Among 14 films with (010) faces, a crystal with a band gap of 2.92 eV, within 0.10 eV, was sought by calculating the band gap of one candidate after another with PBEsol in Quantum ESPRESSO 7.5.

For each candidate, the mean nearest-neighbour distance had already been calculated. These values are as follows.

| candidate | crystal structure | film | mean nearest-neighbour distance (Å) |
|---|---|---|---|
| V2C(010) | Pbcn | 8.5 Å | 1.96 |
| Li2AlGaO4(010) | C2/m | 5.7 Å | 1.87 |
| V2O5(010) | Pmmn | 11.7 Å | 1.69 |
| AlGa3As2P2(010) | Cm | 9.8 Å | 2.37 |
| AlIn5As6(010) | Cm | 19.2 Å | 2.56 |
| Pd2RhIr(010) | C2/m | 4.1 Å | 2.58 |
| Na3PN2O6(010) | Imm2 | 10.5 Å | 1.61 |
| YTaO4(010) | P2_1/c | 7.4 Å | 1.96 |
| HfTiN2(010) | Pmmn | 8.8 Å | 2.10 |
| MgZn2CdO4(010) | Amm2 | 3.9 Å | 1.94 |
| HfTiO4(010) | P2_12_12 | 10.2 Å | 1.89 |
| ScInN2(010) | Pmmn | 6.9 Å | 2.23 |
| NiCuRu(010) | Imm2 | 9.0 Å | 2.49 |
| Fe3Co2(010) | Fmmm | 6.0 Å | 2.39 |

The choice was guided by earlier results for films with (010) faces, in which a larger mean nearest-neighbour distance usually accompanied a smaller band gap.

A calculation for Pd2RhIr(010), the first candidate, yields 0.00 eV. This is too low, so a crystal with a smaller mean nearest-neighbour distance is taken next: Li2AlGaO4(010), with a mean nearest-neighbour distance of 1.87 Å. It gives 3.08 eV. A linear estimate from the two latest results places the target near a mean nearest-neighbour distance of 1.91 Å. The nearest remaining crystal is HfTiO4(010) (1.89 Å), which yields 2.92 eV. Its result meets the target of 2.92 eV within the tolerance, which identifies it as the crystal sought.